Selecting, from crystals of four elements, a crystal of given maximum zone-centre phonon frequency without LO shift

The question considered here is which of 13 crystals of four elements reaches a maximum zone-centre phonon frequency without LO shift of 268 cm⁻¹ to within 20 cm⁻¹. Calculations in SevenNet 0.13.0 with SevenNet-l3i5+D3(BJ) address it, candidate by candidate.

The bulk modulus of each candidate is known from earlier calculations and is listed in the following table.

| candidate | bulk modulus (GPa) |
|---|---|
| Li2AlGaGe2 (R3m) | 70.30 |
| Ga4TeSeS2 (P3m1) | 27.57 |
| Na2NbBiO6 (R3) | 125.19 |
| MgHf2CdO6 (R3) | 144.57 |
| BaHgAsF (P4/nmm) | 50.00 |
| HfSnSe3S (P3m1) | 36.69 |
| MgHgTeSe (R3m) | 41.60 |
| SrHf2PbO6 (Pmm2) | 151.97 |
| YSc2In2N5 (C2/m) | 181.48 |
| HfTiPb2O6 (Fm-3m) | 174.90 |
| Ba2SnPbO6 (Fm-3m) | 131.15 |
| Al2GaB3N6 (Cm) | 162.49 |
| HfSn3Se6S2 (P3m1) | 33.12 |

For crystals of four elements, previous results suggest that the bulk modulus and the maximum zone-centre phonon frequency without LO shift tend to rise together: those with a higher bulk modulus mostly have a higher maximum zone-centre phonon frequency without LO shift. This serves as a guide in the present search.

The search begins with Ba2SnPbO6, for which the calculation gives 671 cm⁻¹.

This value is too high, so a crystal with a lower bulk modulus is considered next: MgHgTeSe, whose bulk modulus is 41.60 GPa. It gives 262 cm⁻¹.

MgHgTeSe meets the target with 262 cm⁻¹, after two runs.